## Finding the biaxial strain in the (0001) plane that gives ScInN2 (R-3m) the wanted static permittivity

To find at which biaxial strain in the (0001) plane the static permittivity of ScInN2 (R-3m) comes to 37.83, within 0.30, we ran calculations with PBEsol in VASP. Runs are possible at -2.4, -1.6, -0.8 and 0 % and at no other setting.

The first run, at 0 %, gives 42.57. The starting setting sat at the edge of what is available, and the value it produced is too high. That leaves only settings on one side. Running -0.8 % next gives 39.98. A linear estimate from the last two runs puts the target at about -1.46 %. We run the nearest available setting, -1.6 %, and get 37.90. This is within the tolerance, so the search ends here after three runs.